For BaO (rock salt), the task is to locate the pressure that gives a lattice parameter a of 5.39 Å, with a tolerance of 0.01 Å. The runs are done with rigid-ion Morse in LAMMPS. It is worth keeping in mind that the runs are limited to a fixed set of settings, namely 0, 2, 4 and 8 GPa.

A first calculation at 0 GPa yields 5.50 Å.

As pressure usually shortens the lattice parameters, and the present value is too high, the search moves towards 2 GPa. With this setting we obtain 5.44 Å.

The linear estimate from the last two runs is about 3.7 GPa. The nearest available setting is 4 GPa, and there the value is 5.39 Å.

This is within the tolerance of the target, so the search ends here.